The question is: what biaxial strain in the (001) plane brings the density of Ba2ZrTiO6 (P4/mmm) to 5.87 g/cm³, to within 0.01 g/cm³? The calculations use PET-OMat-S in UPET. Only the following settings can be used in a run: -0.75, 0, +0.75 and +1.5 %.

Starting at -0.75 %, the calculation gives 6.05 g/cm³.

The next run uses +0.75 % and gives 5.93 g/cm³. This choice follows from two facts: the value so far is too high, and stretching a crystal usually lowers its density.

The linear estimate from the last two runs is about +1.50 %. At +1.5 %, the nearest available setting, the result is 5.87 g/cm³.

This lies within the tolerance around the target, and the search is complete after three runs.

All runs from this section are collected in the following table, in the order they were carried out.

```
strain (%)  density (g/cm³)
-0.75                  6.05
0.75                   5.93
1.5                    5.87
```